Calculations with PBEsol+SOC, run in VASP, are used to locate the pressure at which the lattice parameter a of GeSn (I-4m2) comes to 5.34 Å, with a tolerance of 0.01 Å. Calculations are available at 0, 2, 4 and 6 GPa and at no other settings.

The search opens with a run at 0 GPa, which gives 5.46 Å.

The value so far is too high. Since pressure usually shortens the lattice parameters, the next setting is 2 GPa, which gives 5.41 Å.

According to a straight line through the two most recent results, the target lies at about 4.8 GPa. Since the nearest setting available is 4 GPa, the next run is made there and gives 5.37 Å.

A straight line through the last two runs reaches the target at about 5.5 GPa. The nearest available setting is 6 GPa, which gives 5.33 Å.

The target of 5.34 Å is thereby met within the tolerance, after four runs in all.